### Crystals of space group P-3m1 screened by bulk modulus

We seek, among 13 crystals of space group P-3m1, one whose bulk modulus is 239 GPa within 8 GPa, calculating the bulk modulus of one candidate at a time with LDA in VASP. Earlier calculations give the following values of mean nearest-neighbour distance for the candidates.

| candidate | mean nearest-neighbour distance (Å) |
|---|---|
| CoAgSb2 | 2.60 |
| LiAuSn2 | 2.70 |
| YSc2N3 | 2.27 |
| Ca3Tl2Cd | 3.21 |
| Sc2AlN3 | 2.14 |
| Ba2TiNbS6 | 2.60 |
| Y3MgTl2 | 3.11 |
| Cs2PdC2 | 2.18 |
| BaCa2Sb2 | 3.18 |
| Pb3SeS2 | 2.95 |
| Ca2MgO3 | 2.25 |
| MgBe2P2 | 2.27 |
| Sc2VN3 | 2.13 |

Trend for crystals of space group P-3m1 from earlier results: larger mean nearest-neighbour distance, mostly lower bulk modulus. The candidates are chosen accordingly.

1. First candidate: LiAuSn2, with a bulk modulus of 44 GPa.
2. Since the last result is too low, the next candidate has a smaller mean nearest-neighbour distance: Sc2VN3, at 2.13 Å, giving 275 GPa.
3. The last two results, joined by a straight line, place the target near a mean nearest-neighbour distance of 2.22 Å. Ca2MgO3, with 2.25 Å, comes nearest and gives 140 GPa.
4. The result falls short of the target. Next: Sc2AlN3, whose mean nearest-neighbour distance is smaller (2.14 Å). Result: 239 GPa.

The result matches the target 239 GPa, so this is the crystal looked for. The search stops after four runs.